The aim is to find the biaxial strain in the (001) plane at which Bi4PIO4 (C2/m) has a band gap of 0.16 eV, to within 0.01 eV. The runs use PBEsol in GPAW. We can only run the calculations at -0.75, 0, +0.75 and +1.5 %.

We start at +1.5 % and get 0.28 eV. The value from the first run, made at the extreme setting, is too high. With only one direction left, we take +0.75 % next. The result is 0.26 eV.

This moved in the right direction, though not far enough. The next run is further on, at 0 %, and gives 0.21 eV. From the last two runs, a linear estimate points to -0.75 %. Rounding to the nearest available setting, we run at -0.75 % and obtain 0.17 eV. The value lies within the tolerance of the target, so no further runs are needed.